Strain along [0001] under uniaxial stress as a control of the density in Hf3N2 (R-3m)

We determine the strain along [0001] under uniaxial stress at which the density of Hf3N2 (R-3m) reaches 13.329 g/cm³, within 0.010 g/cm³, using MACE-MPA-0 calculations in MACE. Calculations are available only at -2, -1, 0, +1 and +2 %.

At 0 %, the first calculation yields 13.461 g/cm³.

It is known that stretching a crystal usually lowers its density. As the result was too high, the search moved to +2 % and obtained 13.323 g/cm³. The run at +2 % gives 13.323 g/cm³, which meets the target of 13.329 g/cm³. The search took two runs.